### Locating a target energy above the bulk among single layers that contain iodine

Here the task is to find, among 13 single layers that contain iodine, a crystal with an energy above the bulk of 0.273 J/m², within 0.010 J/m². The energy above the bulk is calculated in Quantum ESPRESSO 7.5 with PBE+D3(BJ), candidate by candidate. For each candidate the mean nearest-neighbour distance is already known from earlier work of this kind and appears in the table that follows.

```json
[
  {"candidate": "Sb2SeSI2", "mean nearest-neighbour distance (Å)": 2.7533},
  {"candidate": "LiInI2Br2", "mean nearest-neighbour distance (Å)": 2.7688},
  {"candidate": "Be2PI", "mean nearest-neighbour distance (Å)": 2.1732},
  {"candidate": "BiSbI6", "mean nearest-neighbour distance (Å)": 3.0459},
  {"candidate": "SnPbI4", "mean nearest-neighbour distance (Å)": 3.2028},
  {"candidate": "BiTeI", "mean nearest-neighbour distance (Å)": 3.1185},
  {"candidate": "BiSbS2I2", "mean nearest-neighbour distance (Å)": 2.7532},
  {"candidate": "Cd2AsI", "mean nearest-neighbour distance (Å)": 2.6917},
  {"candidate": "MgIBr", "mean nearest-neighbour distance (Å)": 2.7776},
  {"candidate": "AgI", "mean nearest-neighbour distance (Å)": 2.9013},
  {"candidate": "CdI2", "mean nearest-neighbour distance (Å)": 3.0069},
  {"candidate": "MgI2", "mean nearest-neighbour distance (Å)": 2.9188},
  {"candidate": "PbI2", "mean nearest-neighbour distance (Å)": 3.2434}
]
```

The choice of candidates rests on earlier results for single layers that contain iodine: in these, a larger mean nearest-neighbour distance usually comes with a lower energy above the bulk.

The search starts with MgI2, which gives 0.217 J/m². Since the value is too low, MgIBr is chosen next for its smaller mean nearest-neighbour distance of 2.7776 Å. It yields 0.214 J/m². The value for MgIBr departs from the target, which the rule of thumb did not predict. The mean nearest-neighbour distance is thus not all that counts, and the search proceeds. Since the value is too low, Cd2AsI is chosen next for its smaller mean nearest-neighbour distance of 2.6917 Å. It yields 0.274 J/m². The result agrees with 0.273 J/m² within the tolerance, which identifies this crystal as the one sought.